Which crystal has a formation energy of -0.83 eV/atom, within 0.04 eV/atom? There are 9 crystals of three elements to choose from. We calculate the formation energy for one at a time, with PBE in CP2K.

For every candidate we already know the mean atomic mass. The table gives it.

| candidate | mean atomic mass (u) |
|---|---|
| In2CO (Imma) | 64.41 |
| LuRuB4 (Pbam) | 53.21 |
| Ti2CN (Cm) | 30.44 |
| MoTe2O9 (P-3m1) | 41.26 |
| TiAl2Pt3 (P-3m1) | 114.51 |
| GaAlN2 (Pmc2_1) | 31.18 |
| TiTaW2 (Pmmm) | 149.12 |
| Ag3Au3Sn2 (R3m) | 143.99 |
| Hf3Bi2S3 (P-62m) | 131.20 |

Among crystals of three elements, a higher mean atomic mass mostly goes with a higher formation energy. This is known from earlier results, and it guides our choice.

First we calculate LuRuB4. This gives -0.64 eV/atom. The result lies above the target. So we turn to Ti2CN, which has a lower mean atomic mass of 30.44 u. Its value is -1.39 eV/atom. Fit a straight line to the last two results. The target then lies at a mean atomic mass of roughly 47.44 u. So we take MoTe2O9, whose mean atomic mass is 41.26 u. It gives -0.82 eV/atom. The search ends here, since this crystal is the one we looked for.